Crystals that contain nickel with a given volume per atom

Which of 13 crystals that contain nickel has a volume per atom of 19.16 Å³, within 0.30 Å³? The volume per atom is calculated for one candidate at a time with PBE in VASP. The mean atomic mass of each candidate is already known:

| candidate | structure | mean atomic mass (u) |
|---|---|---|
| NbCo2Ni | P4/mmm | 67.4 |
| InNi3Sn3 | Cm | 92.4 |
| La2CoNiBi | Pbam | 120.9 |
| La2Zn3Ni3Si3 | P-62m | 66.8 |
| AlNiAg | R3m | 64.5 |
| NiPt7Si7Ge | Pm | 105.8 |
| Ni5S8 | C2/m | 42.3 |
| FeCoNi2B4 | Pmm2 | 34.4 |
| Ti4Ni2PdPtSi4 | Pm | 60.2 |
| In2Ni2AgAu | P-6m2 | 108.6 |
| La2AlNi7Ge2 | P2/m | 71.7 |
| Ho2Y2Ni9Ge5 | R-3m | 77.7 |
| Cd2Co3Ni3C2 | P4mm | 60.2 |

In earlier results for crystals that contain nickel, those with a higher mean atomic mass mostly showed a larger volume per atom. Candidates are chosen with this in mind.

The first calculation, of NbCo2Ni, yields 12.60 Å³.

To raise the result, NiPt7Si7Ge, with a higher mean atomic mass of 105.8 u, is calculated next: 15.20 Å³.

Too low, so the search turns to a higher mean atomic mass, choosing La2CoNiBi (120.9 u), which gives 23.83 Å³.

A straight line through the last two results puts the target at a mean atomic mass of about 112.7 u. Of those left, In2Ni2AgAu comes nearest (108.6 u) and gives 17.14 Å³.

No untried candidate has a mean atomic mass between 108.6 u and 120.9 u, the interval in which the sought crystal is expected to lie according to the results so far and the rule guiding the search. The search therefore closed with In2Ni2AgAu as the closest case, at 17.14 Å³.